**Finding the strain along [010] under uniaxial stress at which LaHfNO2 (I2_12_12_1) reaches a target transverse strain**

I ask at which strain along [010] under uniaxial stress the transverse strain of LaHfNO2 (I2_12_12_1) reaches 0.668 %, within 0.060 %, and answer this with r2SCAN calculations in the unnamed plane-wave code. Only the settings -2, -1, +1 and +2 % could be computed, so the answer has to be chosen from among them.

My first run, at -1 %, gives 0.309 %.

At this point my result was too low. It is known that a crystal that is stretched in one direction usually shrinks across it, so the next setting I chose was -2 %, and it yielded 0.636 %.

This is close enough to 0.668 % to meet the tolerance, and I stopped there.